We sought the crystal among 11 sheets that contain germanium whose electron affinity is 5.747 eV, within 0.080 eV. The electron affinity was calculated for one candidate at a time with r2SCAN+D3(BJ) in GPAW.

For each candidate, the band gap has been calculated previously. The values are collected below.

```
candidate,form,band gap (eV)
Ge2CO2,3 layers,2.08
GeI2,single layer,2.44
GeSnSe4,2 layers,0.32
GeAs,single layer,1.81
CdGeBr6,single layer,1.87
GeSnSe2S2,2 layers,0.45
GeSn3S8,single layer,1.51
Ge3Sb2O9,single layer,4.75
GeSnS4,single layer,1.74
GeP,2 layers,1.29
CrGeTe3,2 layers,0.68
```

Earlier results for sheets that contain germanium show that those with a larger band gap mostly have a smaller electron affinity. This trend guides the choice of candidates.

For the first candidate, Ge3Sb2O9, the electron affinity came out as 1.933 eV.

The last result fell short of the target. We therefore moved to a smaller band gap and calculated CrGeTe3 (0.68 eV), obtaining 4.516 eV.

The value was too low. The next candidate, GeSnSe4, has a smaller band gap of 0.32 eV, and it gave 5.723 eV.

It is therefore the crystal that was looked for. The search required three runs.